The following question is considered: which of 10 crystals that contain tellurium has a formation energy of -0.2882 eV/atom, within 0.0100 eV/atom? The formation energy is obtained with PET-OMat-S+D3(BJ) in UPET, one candidate after another.

The volume per atom of each candidate is known from earlier calculations and is listed in the table below.

```
candidate       structure  volume per atom (Å³)
Ga4Te2SeS            P3m1                 26.44
ScAsTeSe2             R3m                 24.01
MgZn2Al3Sb3Te3         Cm                 29.42
Sb4Te5Se             R-3m                 30.59
PbBi6Te10            R-3m                 33.72
AlTe                 R-3m                 30.54
In6Te4Se3S2            Cm                 29.41
Ga8TeSe6S              Cm                 24.76
In6TeSe3S2             Cm                 29.39
GaInTe2             P-6m2                 32.46
```

The selection makes use of the observation, from earlier results for crystals that contain tellurium, that a larger volume per atom is mostly accompanied by a higher formation energy. The calculation is first performed for PbBi6Te10, yielding a formation energy of -0.2424 eV/atom. Since the value exceeds the target, a candidate with a smaller volume per atom is chosen, namely GaInTe2 (32.46 Å³). The calculation yields -0.2873 eV/atom. This crystal meets the target of -0.2882 eV/atom within the tolerance and is thus the one that was sought. The search required two runs.